Which of the crystals that contain indium has the target band gap?

Which of 11 crystals that contain indium has a band gap of 0.815 eV, within 0.100 eV? We calculate the band gap one candidate at a time with PBE in GPAW. For the structures, we relied on a prior relaxation with PBEsol. The mean atomic mass of each candidate is known beforehand and is shown below.

```
candidate     structure  mean atomic mass (u)
Mg10InPb          P-62m                  47.1
AlGa2InSbAs3       Pmm2                  78.5
YGa2InN4           P2/m                  49.9
Ga4InAs4P           I-4                  72.4
In7AsP6              Cm                  76.0
Ga2InSb2As         P3m1                  95.5
In2Si2O7           C2/m                  36.2
In2BAs3            P3m1                  77.5
In2Ag5Au           C222                 120.7
ZrHfInTlO6           Cm                  68.5
InB5N6             P31m                  21.1
```

Among crystals that contain indium, a higher mean atomic mass has mostly gone with a smaller band gap in earlier results. We use that to guide the choice. First up is In2BAs3, with a band gap of 0.000 eV. That is too low, so a crystal with a lower mean atomic mass is next: ZrHfInTlO6, whose mean atomic mass is 68.5 u. It gives 2.730 eV. A straight line through the last two results puts the target at a mean atomic mass of about 74.8 u. Of the candidates left, In7AsP6 comes nearest (76.0 u), and it gives 0.492 eV. The linear estimate from the last two results is a mean atomic mass of about 74.9 u. We take Ga4InAs4P, at 72.4 u the nearest one left, and get 0.598 eV. The search stops here without a match. Going by the results so far and the rule that guided the search, the crystal we are after should have a mean atomic mass between 68.5 u and 72.4 u, but none of the candidates not yet tried falls in that range. The closest result came from Ga4InAs4P, at 0.598 eV. This took four runs in total.